Finding the strain along [0001] under uniaxial stress at which Sn5Te3Se2 (R-3m) reaches a given uniaxial stress

In this exercise we look for the strain along [0001] under uniaxial stress at which Sn5Te3Se2 (R-3m) has a uniaxial stress of -0.477 GPa, within 0.100 GPa. The calculations are done with PBEsol in VASP. The setting cannot be varied freely here, because results can be obtained at -2.4, -1.2, +1.2 and +2.4 % and at no other values.

Starting at +2.4 %, we find 0.908 GPa.

So far the value is too high. Since more stretching needs more tensile stress, the next setting should lie on the side that corrects this, and we therefore try -1.2 %, which gives -0.534 GPa. The result is within the tolerance of the target, so we stop here, having made two runs.